Among 9 sheets that contain sulfur, the question is which has an electron affinity of 5.029 eV, within 0.050 eV. To answer it, candidates are calculated in turn with HSE06+D3(BJ) in VASP 6.6.1. Before these calculations, the structures had been relaxed with another method, PBE+D3(BJ). Values of the band gap for all candidates, known from earlier calculations, are given here.

| candidate | form | band gap (eV) |
|---|---|---|
| GaS | turned 180°, S over a hollow | 2.85 |
| BiSbS3 | 2 layers | 1.07 |
| SnS2 | parallel, S over S | 2.34 |
| SnSeS | 2 layers | 1.48 |
| Al2SeS | single layer | 2.87 |
| InS | 4 layers | 1.90 |
| Bi2S3 | parallel, S over S | 1.56 |
| Bi2Se2S | parallel, Se over Bi | 1.08 |
| Sb4Se3S3 | 2 layers | 1.48 |

Within sheets that contain sulfur, the electron affinity has mostly been smaller where the band gap is larger, according to earlier results. This rule, limited to sheets that contain sulfur, steers the choice of candidates.

1. First calculated is GaS, and the result is 3.612 eV.
2. The result falls short, and the next choice is Bi2Se2S, whose band gap of 1.08 eV is smaller. It yields 4.915 eV.
3. That is too low, so the next candidate has a smaller band gap: BiSbS3, with 1.07 eV. It gives 4.998 eV.

That is within the tolerance of the target, and this crystal is the one we wanted.